### Tuning the band gap of MoSe2 (single layer) through the biaxial strain in its plane

At which biaxial strain in its plane does the band gap of MoSe2 (single layer) come to 1.36 eV, within 0.01 eV? Calculations with r2SCAN in GPAW answer this. No values are stored for settings other than 0, +0.75, +1.5 and +2.25 %.

The search opens with a run at 0 %, which gives 1.51 eV. With the first run at an extreme setting and a result above the target, there is no room to go further out. The search continues with +1.5 % and obtains 1.37 eV. This is within the tolerance, so the search ends here.